The question is which share of Te replaced by Se gives GaTe (single layer) a band gap of 2.36 eV, within 0.03 eV. It is answered by calculations with HSE06@PBE, carried out in GPAW. Before these calculations, the crystal structures were relaxed with r2SCAN. Calculations are available only at the following settings: 0, 33.3, 66.7, 83.3 and 100 %.

At 83.3 %, the first run yields 2.60 eV. The value is too high. As a single run gives no direction, a second is made at 33.3 %, giving 2.16 eV. Drawing a straight line through the last two results gives about 56 % for the target. The run is made at 66.7 %, the nearest available setting, and yields 2.34 eV. That is close enough to 2.36 eV, and no further runs are made. In total three runs were needed.